I go through 9 crystals of space group R3m that contain arsenic one by one, calculating the elastic constant C11 with SevenNet-l3i5+D3(BJ) in SevenNet 0.13.0, until one is within 3 GPa of 93 GPa. Table of formation energy for the candidates, taken from earlier calculations:

\begin{tabular}{lr}
\hline
candidate & formation energy (eV/atom) \\
\hline
Ga3In4As7 & -0.211 \\
Al5As3P2 & -0.502 \\
In5AsP4 & -0.173 \\
Al2In3As3P2 & -0.290 \\
AlAsO3 & -2.074 \\
Al5AsP4 & -0.563 \\
Al2AsP & -0.517 \\
Al4In4Sb4AsP3 & -0.180 \\
Ga3In2SbAs4 & -0.175 \\
\hline
\end{tabular}

My choice follows earlier results for crystals of space group R3m that contain arsenic, in which a higher formation energy mostly came with a lower elastic constant C11.

First candidate: Al4In4Sb4AsP3. Its elastic constant C11 comes out as 87 GPa.

The result is too low. Next is Ga3In4As7, with a formation energy of -0.211 eV/atom, which is lower. It gives 93 GPa.

It matches 93 GPa within the tolerance, so this is the crystal I wanted.